At which biaxial strain in the (001) plane does the isotopically pure lattice thermal conductivity at 300 K of GaP (zinc blende) come to 90.9 W/(m K), within 2.0 W/(m K)? The following runs with PET-MAD-S 1.6 in UPET 0.3.1 settle this. Only the settings -1.5, 0, +1.5 and +3 % can be used for runs.

We start at +3 % and obtain 76.7 W/(m K).

The first run used the setting at one end of the available range, and its result was too low. That leaves only the settings on one side, so the workflow moves on to +1.5 %, which gives 90.5 W/(m K).

The result is within the tolerance, which ends the search.